Using r2SCAN in VASP 6.6.1, I calculated the work function for one candidate at a time, to find which of 13 films that contain antimony reaches 5.4 eV within 0.1 eV. The following table gives the mean nearest-neighbour distance of the candidates, taken from earlier calculations.

| candidate | crystal structure | film | mean nearest-neighbour distance (Å) |
|---|---|---|---|
| YPtSb(110) | half-Heusler | 11.5 Å | 2.772 |
| GaSb(100) | I-4m2 | 5.5 Å | 2.899 |
| RhSb3(110) | Im-3 | 16.3 Å | 2.596 |
| VGe2Sb(11-20) | R3m | 5.5 Å | 2.513 |
| SbO2(001) | C2/c | 9.1 Å | 2.000 |
| MgGeSb2(11-20) | P3m1 | 6.6 Å | 2.652 |
| KNi2Sb2P2(100) | Immm | 6.3 Å | 2.397 |
| GaIn2Sb2As(010) | Imm2 | 8.6 Å | 2.787 |
| YSb(001) | rock salt | 15.3 Å | 3.066 |
| MgCuSb(110) | half-Heusler | 6.5 Å | 2.603 |
| B5Sb2AsP2(11-20) | R3m | 5.2 Å | 1.995 |
| SrAg4Sb2(10-10) | R-3m | 5.4 Å | 2.827 |
| ThSb(001) | rock salt | 9.4 Å | 3.104 |

Earlier results for films that contain antimony show that those with a larger mean nearest-neighbour distance mostly have a smaller work function. I used this to guide the choice of candidates. The first candidate was SrAg4Sb2(10-10), for which the work function came out as 4.0 eV. This value is too low. A smaller mean nearest-neighbour distance was called for, so I chose KNi2Sb2P2(100), at 2.397 Å, which gave 3.9 eV. With KNi2Sb2P2(100) the result moved the wrong way, contrary to expectation from the mean nearest-neighbour distance. Other factors evidently play a part, and I carried on with the search. As the value was too low, I moved to B5Sb2AsP2(11-20), whose mean nearest-neighbour distance of 1.995 Å is smaller. It gave 5.4 eV. This is the crystal I was looking for, so the search ends here.